Aim: find which of 8 crystals of space group Cccm reaches a Young's modulus of 57.19 GPa, give or take 2.00 GPa. Method PET-OMat-S, program UPET, one crystal at a time.

For each candidate the mean nearest-neighbour distance is already known from earlier calculations, as follows.

| candidate | mean nearest-neighbour distance (Å) |
|---|---|
| Al4AuPt | 2.648 |
| Al4AgAu | 2.683 |
| Al4NiAu | 2.559 |
| Sc2GeTe4 | 2.919 |
| BaGa2Te4 | 2.803 |
| Al4AuPd | 2.658 |
| Hf4CN2 | 2.238 |
| CaGa2Te4 | 2.767 |

In earlier results for crystals of space group Cccm, mean nearest-neighbour distances and Young's moduli mostly move in opposite directions, a larger mean nearest-neighbour distance with a lower Young's modulus. That guides which candidate I try. Run 1 is Al4AuPd, giving 73.81 GPa. Too high. I switch to a larger mean nearest-neighbour distance, choosing Al4AgAu at 2.683 Å: 56.60 GPa. The search ends with Al4AgAu at 56.60 GPa, in two runs.